Search among single layers by electron affinity

Sought is the one among 12 single layers whose electron affinity equals 4.742 eV within 0.100 eV. Each candidate is calculated in turn with vdW-DF-cx using SIESTA.

From earlier calculations, the band gap of every candidate is already known, as listed below.

```
candidate   band gap (eV)
BN                    4.5
GaN                   2.3
BiSbBr6               2.6
GeSnSb4Te8            0.6
AlCl3                 5.4
HfTiS4                0.6
HfS2                  1.1
Bi2TeSe2              1.2
ZrTi2S6               0.3
ZnCl2                 4.5
CdCl2                 4.2
AlN                   3.1
```

For single layers, earlier results point to a trend: a larger band gap mostly comes with a smaller electron affinity. The choice of candidates follows it. A first calculation, for ZrTi2S6, yields an electron affinity of 5.752 eV. Since the result is too high, the next candidate has a larger band gap. HfS2, with 1.1 eV, gives 5.264 eV. Next is GaN, with a band gap of 2.3 eV, closest among the remaining candidates to the estimate of 2.0 eV from a straight line through the last two results. It gives 3.031 eV. A straight line through the last two results puts the target at a band gap of about 1.4 eV. Of the candidates left, Bi2TeSe2 comes nearest (1.2 eV), and it gives 4.788 eV. This is the crystal that was looked for, and the search ends here.